Among 11 crystals that contain aluminium, which one has an estimated Vickers hardness equal to 4.4 GPa, to within 0.1 GPa? We answer this by calculating the estimated Vickers hardness of candidates in turn, using MACE-MPA-0 in MACE 0.3.16. The table below gives the bulk modulus of each candidate, taken from earlier calculations.

```
candidate,structure,bulk modulus (GPa)
AlIn2Sb3,I-4m2,43.59
Al2B2SbP3,Fmm2,87.13
Al4GaP5,Imm2,92.46
Al3In3As4P2,C222,69.10
Ga3AlN4,P3m1,160.48
AlGaIn4As6,Cm,56.16
AlIn2As3,I-4m2,58.66
Al4GaSb5,Cm,52.81
AlGa3In2Sb6,P31m,46.78
AlIn2P3,P3m1,77.47
AlInP2,P3m1,78.42
```

Among crystals that contain aluminium, a higher bulk modulus has mostly gone with a higher estimated Vickers hardness in earlier results, and this guides which candidate to try. For the first candidate, Al4GaP5, we obtain an estimated Vickers hardness of 6.6 GPa. Since the value is too high, we choose Al3In3As4P2, with a lower bulk modulus of 69.10 GPa, and obtain 4.4 GPa. Al3In3As4P2 meets the target with 4.4 GPa, after two runs.